# Tuning the minimum direct gap of LuTa3O9 (P2_1/m) through the biaxial strain in the (100) plane

This search concerns LuTa3O9 (P2_1/m). We want its minimum direct gap to come to 4.356 eV, within 0.006 eV, by choosing the biaxial strain in the (100) plane. Each setting is calculated with LAK in VASP 6.6.1. Before these calculations, all structures were relaxed with r2SCAN. The runs are limited to -2.25, -1.5, -0.75 and 0 %.

At -0.75 %, the first run gives 4.285 eV. The result is below the target. We do not yet know the direction. A second run at 0 % gives 4.245 eV. By a straight line through the last two points, the target lies at about -2.08 %. We run at -2.25 %, the nearest setting. This gives 4.359 eV. This value is close enough to the target. No further runs are needed.